# Tuning the lattice parameter a of NaNb2FeO6 (P4/mmm) by pressure

Calculations with PET-OMat-S in UPET were used to locate the pressure at which the lattice parameter a of NaNb2FeO6 (P4/mmm) came to 3.9440 Å, within 0.0040 Å. Only the settings 0, 2.5, 5 and 10 GPa were available for the calculations.

At 0 GPa, the initial run resulted in 4.0134 Å. The value obtained so far was too high. Since pressure usually shortens the lattice parameters, the search moved to 2.5 GPa, which gave 3.9945 Å. Drawing a straight line through the last two points gave an estimate of about 9.2 GPa. The nearest available setting was 10 GPa, which gave 3.9427 Å. The search concluded at 10 GPa, where the result of 3.9427 Å met the target, after three runs.